**Crystals that contain cadmium: matching a target band gap**

The task is to find which of 11 crystals that contain cadmium has a band gap of 0.69 eV, within 0.10 eV. The band gap is calculated for one candidate at a time, with TPSS in VASP 6.6.1. The geometries were not relaxed in these runs. They had been relaxed with PBEsol before. The mean atomic mass of every candidate is already known. It is listed below.

| candidate | mean atomic mass (u) |
|---|---|
| Cd3PbSe2S2 (Cm) | 96 |
| HgCdSe2 (R3m) | 118 |
| ZnCdW2O8 (P2) | 56 |
| Cd5Te2Se2S (Imm2) | 101 |
| CdHgS2 (R3m) | 94 |
| Cd2TeS (R-3m) | 96 |
| Cd2Hg3Te2Se3 (R3m) | 132 |
| Mg5Cd3S8 (P-42m) | 45 |
| Cd3HgTe4 (P-4m2) | 131 |
| In2CdO4 (spinel) | 58 |
| MgZn2CdO4 (Ima2) | 41 |

Earlier results cover crystals that contain cadmium. In them, a smaller band gap usually accompanies a higher mean atomic mass. That trend guides which candidate comes next.

First candidate: Cd2Hg3Te2Se3. The calculation gives 0.00 eV.

The result is below the target. So a crystal with a lower mean atomic mass comes next: HgCdSe2, at 118 u. It yields 0.00 eV.

This lies below the target. The search moves to a lower mean atomic mass. The candidate is Cd3PbSe2S2 (96 u), and it gives 0.68 eV.

That is the crystal looked for. No further candidates are needed.